At which biaxial strain in the (0001) plane does the band gap of MoSeS (R3m) reach 0.960 eV, within 0.010 eV? We answer this with r2SCAN+D3(BJ) calculations in VASP 6.6.1. We can run the calculation only at -1.5, -0.75, 0, +0.75 and +1.5 %.

The search opens with a run at +1.5 %. It yields 0.712 eV. The search begins at one end of the available settings. The result lies below the target, which points the search inward. The run with +0.75 % follows and gives 0.857 eV. A straight line through the last two runs reaches the target at about +0.22 %. The nearest available setting is 0 %, and it gives 0.927 eV. We continue in the same direction, since the last step does not go far enough, and run at −1.5 %. This gives 0.991 eV. The last two runs, joined by a straight line, point to roughly −0.77 %. We choose −0.75 %, the nearest available setting, and find 0.957 eV. This meets the target 0.960 eV within the tolerance and ends the search after five runs.

For reference, the next table gathers all of these runs in the sequence in which they were performed.

```
strain (%)  band gap (eV)
1.5                 0.712
0.75                0.857
0                   0.927
−1.5                0.991
−0.75               0.957
```